## Tuning the lattice parameter a of CaHfAl2O6 (R32) by pressure

This page records a search for the pressure that brings the lattice parameter a of CaHfAl2O6 (R32) to 5.159 Å (tolerance 0.004 Å), using PBEsol as implemented in GPAW 26.7.0. Only the following settings can be computed: 0, 3, 6, 9 and 12 GPa.

At 0 GPa, the initial calculation yields 5.218 Å. The result up to this point is too high. Given that pressure usually shortens the lattice parameters, the setting 6 GPa is taken next, and it gives 5.177 Å. The last two runs, joined by a straight line, point to approximately 8.6 GPa. At 9 GPa, the closest available setting, the value is 5.158 Å. This result is close enough to the target, within the stated tolerance, and the search ends at this point.

The table below lists each run described above, in the sequence in which it was performed.

| pressure (GPa) | a (Å) |
|---|---|
| 0 | 5.218 |
| 6 | 5.177 |
| 9 | 5.158 |